Thickness of a hydrogen-capped film with (110) faces required for a chosen electron affinity in Si (diamond)

We looked for the thickness of a hydrogen-capped film with (110) faces that brings the electron affinity of Si (diamond) to 3.81 eV (tolerance 0.02 eV), calculating with revTPSS in VASP 6.6.1. The geometries used here come from an earlier relaxation with PBEsol. The settings open to us are limited to 5.8, 7.7, 9.6 and 11.5 Å.

We started at 9.6 Å, which gives 3.75 eV.

Too low, but a single run gives no direction, so we added a run at 11.5 Å. It gives 3.82 eV.

That meets the tolerance, and the search finishes after two runs.